Reaching a chosen in-plane stress in Cd2TeSe (R-3m) by adjusting biaxial strain in the (0001) plane

For Cd2TeSe (R-3m), we search for the biaxial strain in the (0001) plane that yields an in-plane stress of 1.79 GPa, allowing a deviation of 0.20 GPa. Each trial is a calculation with PBEsol in VASP 6.6.1. The settings available for the runs are limited to -2.4, -1.2, +1.2 and +2.4 %.

The first run, at −1.2 %, gives −1.10 GPa.

The result up to this point is too low. It is known that more stretching needs more tensile stress, so the setting has to be shifted accordingly, and with +2.4 % the calculation gives 1.84 GPa. The result is close enough to the target value of 1.79 GPa to fall within the tolerance, and the search is complete after two runs.